## Setting the density of ZrSi2GeO8 (C2/m) by adjusting the pressure

Which pressure brings the density of ZrSi2GeO8 (C2/m) to 5.17 g/cm³, within 0.01 g/cm³? PBEsol calculations in GPAW 26.7.0 give the answer. The only available settings are 0, 2, 4, 6 and 8 GPa.

At 0 GPa, the first run gives 5.09 g/cm³.

Because pressure raises the density, a value that is too low points to 4 GPa as the next setting. It gives 5.17 g/cm³. With this result inside the tolerance, the search is complete.